At which biaxial strain in the (0001) plane does the minimum direct gap of Si3N4 (P31c) reach 4.951 eV, within 0.020 eV? Calculations with LDA in CP2K answer this. The crystal structures had been relaxed with PBEsol before these calculations. The settings open to calculation are -2.25, -1.5, -0.75 and 0 %, and no others.

A first run at 0 % yields 4.659 eV.

The result of the first run, made at an end of the range, is too low. Only settings on one side are left, and -1.5 % comes next, giving 4.944 eV. That is close enough to the target, so the search stops here.